We are looking for a crystal among 11 crystals with the rock-salt structure whose band gap is 2.19 eV to within 0.20 eV. The band gap is calculated for one candidate after another, using PBE in the unnamed plane-wave code. Before starting, it helps to look at the shortest interatomic distance of the candidates, which earlier calculations have already provided.

```
candidate  shortest distance (Å)
TiN                        2.124
BeTe                       2.681
CaO                        2.415
KI                         3.591
ZrN                        2.298
BaTe                       3.532
RbCl                       3.349
NaCl                       2.848
BaO                        2.787
WGe                        2.578
KCl                        3.191
```

To choose among the candidates, we relied on a trend seen in earlier results for crystals with the rock-salt structure: a larger shortest interatomic distance mostly goes with a larger band gap. The first candidate is WGe, and its band gap comes out as 0.00 eV. We need to bring the value up, so the next crystal should have a larger shortest interatomic distance. We pick KCl (3.191 Å) and get 5.05 eV. The last two results define a straight line, which meets the target at a shortest interatomic distance of about 2.844 Å. Of the remaining candidates, NaCl with 2.848 Å is nearest to this, and it gives 5.00 eV. That lies above the target, so we move to BeTe, which has a smaller shortest interatomic distance of 2.681 Å. The calculation gives 0.00 eV. Drawing a straight line through the last two results, we expect the target near a shortest interatomic distance of 2.754 Å. The closest remaining candidate is BaO (2.787 Å), which yields 2.10 eV. This crystal is therefore the one we set out to find, with 2.19 eV as the target, and no further candidates needed checking.